For YN (rock salt), the biaxial strain in the (110) plane is sought at which the density equals 5.87 g/cm³ to within 0.01 g/cm³. The calculations use SOGGA in VASP. Calculations are possible at -1.6, -0.8, 0, +0.8 and +1.6 % and at no other settings.

The initial run at 0 % gives a value of 6.01 g/cm³. It is known that stretching a crystal usually lowers its density. With the current value too high, this points to +0.8 % as the next setting, which gives 5.94 g/cm³. From a straight line through the last two points, about +1.60 % is expected to meet the target. The nearest setting is +1.6 %, and it gives 5.87 g/cm³. Since this is within the tolerance, the search is closed, having taken three runs in total.